Thickness of a film with (110) faces as a means of setting the band gap of CdO (zinc blende)

The aim here is to find the thickness of a film with (110) faces for which CdO (zinc blende) has a band gap of 0.62 eV, within 0.03 eV, using PBE+D3 calculations in SIESTA. Runs are limited to 3.6, 5.4, 7.2 and 9 Å, and no intermediate settings are available.

The first run, at 7.2 Å, gives 0.76 eV. Because this is above the target and one run cannot show the trend, a second run at 3.6 Å is needed. It yields 1.18 eV. Reversing direction after a step that went the wrong way, we run at 9 Å and find 0.64 eV. This lies within the tolerance, and the search is complete after three runs in total.